## Search among crystals that contain aluminium for a target longitudinal speed of sound

Among 12 crystals that contain aluminium, one with a longitudinal speed of sound of 5.959 km/s, within 0.090 km/s, was sought. Each candidate was calculated in turn with PBEsol in GPAW 26.7.0.

The candidates, with their volume per atom from earlier calculations, were as follows.

```
candidate              volume per atom (Å³)
Mn2ZnAl (P4/mmm)                      12.77
AlCuTe2 (Pmn2_1)                      27.01
Al2BSbAs2 (I-4m2)                     21.45
LiAl2Rh (Heusler)                     13.51
LuAlIn2 (P4/mmm)                      21.22
Al2GaAg3S6 (P31m)                     18.10
Ta2Al3Pt (P6_3/mmc)                   15.31
Al3Rh (Cu3Au type)                    14.29
Al4SbAsP2 (Pmm2)                      23.05
AlF3 (R-3c)                           11.05
AlCuRu (half-Heusler)                 14.77
LiAlS2 (P3m1)                         19.66
```

Earlier results for crystals that contain aluminium showed that those with a larger volume per atom mostly had a lower longitudinal speed of sound. This guided the choice of candidates. The calculation for AlF3, taken first, gave 6.163 km/s. Since the value exceeded the target, Mn2ZnAl, with its larger volume per atom of 12.77 Å³, was taken next, giving 6.008 km/s. This was the crystal that was sought, and the search stopped after two runs.